Adjustment of biaxial strain in the (0001) plane to set the minimum optical phonon frequency of MgSiO3 (R-3)

At which biaxial strain in the (0001) plane does the minimum optical phonon frequency of MgSiO3 (R-3) come to 268.70 cm⁻¹, within 1.00 cm⁻¹? Runs with PBEsol in VASP were made to find out. No runs were possible between or beyond the listed settings, which were -1.5, 0, +1.5 and +3 %.

At -1.5 %, the first run gave 289.14 cm⁻¹. After the first run at an extreme setting gave a value that was too high, the search was limited to settings on one side. The result for +1.5 % was 275.64 cm⁻¹. A straight line through the last two runs reached the target at about +3.0 %. The nearest setting available, +3 %, gave 268.40 cm⁻¹. With this the target was reached within the tolerance. The search took three runs in total.